The aim of this part of the work was to locate the pressure for which the band gap of GaAlP2 (R3m) equals 1.90 eV within a tolerance of 0.01 eV. The calculations were carried out with r2SCAN in GPAW. Since runs are possible only at 0, 1.5, 3 and 6 GPa, the answer is restricted to these values.

At 0 GPa, the initial run gives 1.92 eV. With the first run at the edge of the range giving too high a value, the search could continue in one direction only, and the run at 3 GPa then gave 1.87 eV.

Drawing a straight line through the last two points suggests that the target is reached at roughly 1.2 GPa. At the nearest available setting, 1.5 GPa, the calculation yields 1.90 eV. This is close enough to the target of 1.90 eV to fall within the tolerance, which ended the search.

A complete record of the runs discussed above is given in the table that follows, in the order of their execution.

```
pressure (GPa),band gap (eV)
0,1.92
3,1.87
1.5,1.90
```